## Finding the thickness of a film with (11-20) faces that gives Li4SeS (R-3m) the mean nearest-neighbour distance I want

The question is at which thickness of a film with (11-20) faces the mean nearest-neighbour distance of Li4SeS (R-3m) reaches 2.4469 Å, within 0.0030 Å, and PET-OMat-S calculations in UPET 0.3.1 are used to find it. The calculations can only be done at 4.2, 6.2, 8.3 and 10.4 Å, not at values in between.

Starting at 4.2 Å, the calculation yields 2.3922 Å. The first run used the setting at the very end of the range, and its result was too low, so the search continued with the settings on the only side left, beginning with 6.2 Å. It gave 2.4305 Å. The last step went the right way but not far enough, so the next run is further on at 8.3 Å, giving 2.4307 Å. Since the value moved the right way but fell short, 10.4 Å comes next and gives 2.4477 Å. The result is within the tolerance, which ends the search after four runs.

All of the runs mentioned so far are collected below, in the order in which they were made.

| thickness (Å) | mean nearest-neighbour distance (Å) |
|---|---|
| 4.2 | 2.3922 |
| 6.2 | 2.4305 |
| 8.3 | 2.4307 |
| 10.4 | 2.4477 |